### Finding the share of Al replaced by Ga that gives Al2InN3 (Cm) the wanted lattice parameter c

Task: find the share of Al replaced by Ga at which the lattice parameter c of Al2InN3 (Cm) reaches 7.825 Å, within 0.010 Å. We answer this with PBE calculations in VASP 6.6.1. Pick the setting from this list: 0, 25, 50, 75 and 100 %. Other values cannot be run.

Run 1 is at 0 %. We get 7.723 Å. The first setting was at the edge of the range. Its result is too low. The remaining settings all lie on one side of it. Next comes 50 %, which gives 7.824 Å. This lies within the tolerance. The search took two runs.